I sought the share of O replaced by S at which the lattice parameter c of SrSnO3 (Imma) reaches 5.7630 Å within 0.0020 Å, using HSE06 calculations in the unnamed plane-wave code. Calculations can be carried out only at the following settings: 0, 2.78, 4.17 and 16.67 %.

I started the search at 2.78 %, which gave 5.7579 Å.
With the result below the target and no direction yet known, I tried 0 % next, which gave 5.7480 Å.
A straight line through the last two runs reaches the target at about 4.2 %. The nearest available setting is 4.17 %, which gave 5.7636 Å.
This is close enough to 5.7630 Å to fall within the tolerance, so no further runs were needed.